Searching crystals that contain cadmium for a given bulk modulus

The question is which of 11 crystals that contain cadmium has a bulk modulus of 58.05 GPa, within 3.00 GPa. To answer it, the bulk modulus is calculated with PET-OMat-S in UPET, one candidate after the other. Earlier calculations give the volume per atom for every candidate, as shown in the table.

<table>
<tr><th>candidate</th><th>structure</th><th>volume per atom (Å³)</th></tr>
<tr><td>Cd3TeSeS</td><td>Imm2</td><td>30.60</td></tr>
<tr><td>YCdPt</td><td>I4mm</td><td>21.49</td></tr>
<tr><td>ZnBeCd3Te4Se</td><td>C222</td><td>30.64</td></tr>
<tr><td>Zn3CdHgS5</td><td>R3m</td><td>22.63</td></tr>
<tr><td>ZnCdSeS</td><td>P3m1</td><td>24.88</td></tr>
<tr><td>Mg3Zn2CdTe6</td><td>P31m</td><td>33.12</td></tr>
<tr><td>CdPb3Se4</td><td>Pm-3m</td><td>28.65</td></tr>
<tr><td>Al3CdNi12</td><td>P4/mmm</td><td>11.66</td></tr>
<tr><td>In2CdSnAsP3</td><td>Cm</td><td>27.11</td></tr>
<tr><td>CdNi2O4</td><td>I4_1/a</td><td>11.45</td></tr>
<tr><td>ZnCd7Te4Se2S2</td><td>Pm</td><td>31.16</td></tr>
</table>

The choice here is guided by earlier results for crystals that contain cadmium: a larger volume per atom mostly comes with a lower bulk modulus.

For ZnCd7Te4Se2S2, the first candidate, the calculated bulk modulus is 41.18 GPa.

This is too low, so a crystal with a smaller volume per atom is tried next: CdPb3Se4, whose volume per atom is 28.65 Å³. It gives 48.41 GPa.

A linear estimate from the last two results places the target near a volume per atom of 25.30 Å³. The closest remaining candidate is ZnCdSeS (24.88 Å³), which yields 52.32 GPa.

A linear estimate based on the last two results points to a volume per atom of about 19.36 Å³, and YCdPt, the nearest remaining candidate at 21.49 Å³, yields 84.28 GPa.

Next comes Zn3CdHgS5, whose volume per atom of 22.63 Å³ is closest to the linear estimate of 24.27 Å³. Its result is 59.31 GPa.

This crystal is the one that was looked for, and the search ends here.